**Choosing among crystals that contain tellurium by density**

Using VASP 6.6.1 with r2SCAN, we calculate the density of 13 crystals that contain tellurium, one at a time, looking for a value of 6.482 g/cm³ within 0.100 g/cm³.

The mean atomic mass needs no calculation, as it is known for all candidates. It is shown in the table below.

| candidate | structure | mean atomic mass (u) |
|---|---|---|
| HgTe | wurtzite | 164 |
| CoPd3Te2Se2 | P3m1 | 99 |
| ZnCdTe2 | Cm | 108 |
| ZnCd3TeSe3 | Amm2 | 96 |
| Mg3Te2Se | C2/m | 68 |
| SnTeS | R3m | 93 |
| InSnTe2 | P4/mmm | 122 |
| Sn7PbTe4Se2S2 | P1 | 111 |
| NaIn3Sb2Te2 | P-4m2 | 108 |
| Sn3Te2Se | C2/m | 115 |
| Cd4Hg2Te4SeS | C2 | 123 |
| In2TeS4 | I4/m | 69 |
| K2Cu2TeSe | P4mm | 69 |

For crystals that contain tellurium, previous calculations suggest that the mean atomic mass and the density tend to rise together. We choose the next candidate on that basis.

The search begins with In2TeS4, for which the result is 4.320 g/cm³. This is too low, so the next candidate should have a higher mean atomic mass: Sn3Te2Se, with 115 u. It gives 6.247 g/cm³. From a straight line through the two most recent results, we need a mean atomic mass of about 121 u. InSnTe2, with 122 u, is the closest of the remaining candidates and gives 6.477 g/cm³. That matches the target of 6.482 g/cm³ within the tolerance, and the search is complete after three runs.